The aim is to find, among 10 crystals that contain niobium, one with a longitudinal speed of sound of 5.6 km/s (tolerance 0.1 km/s). Each candidate is calculated in turn with LDA in GPAW.

Below are the mean nearest-neighbour distances of the candidates, as found in earlier calculations.

| candidate | structure | mean nearest-neighbour distance (Å) |
|---|---|---|
| TaNbW2 | F-43m | 2.75 |
| NbW3 | P4/mmm | 2.73 |
| Nb2WMo | P2/m | 2.74 |
| HfNb3C4 | Pm-3m | 2.23 |
| Nb7Au | Im-3m | 2.80 |
| Cs2NbSbO6 | Fm-3m | 2.19 |
| TaNbAs2 | Imm2 | 2.58 |
| NaNbSeS | P-6m2 | 2.59 |
| Hf3NbC4 | Pm-3m | 2.27 |
| NbAs | I4_1md | 2.59 |

Earlier results for crystals that contain niobium show that those with a larger mean nearest-neighbour distance mostly have a lower longitudinal speed of sound, which guides the choice.

We start with Hf3NbC4, which gives 6.9 km/s. Since the value is too high, we pick NaNbSeS with its larger mean nearest-neighbour distance (2.59 Å) and obtain 5.4 km/s. The last two results, joined by a straight line, suggest a mean nearest-neighbour distance of roughly 2.55 Å. The remaining candidate nearest to it, TaNbAs2 at 2.58 Å, yields 5.6 km/s. The result is within tolerance, so this is the crystal sought, and the search ends after three runs.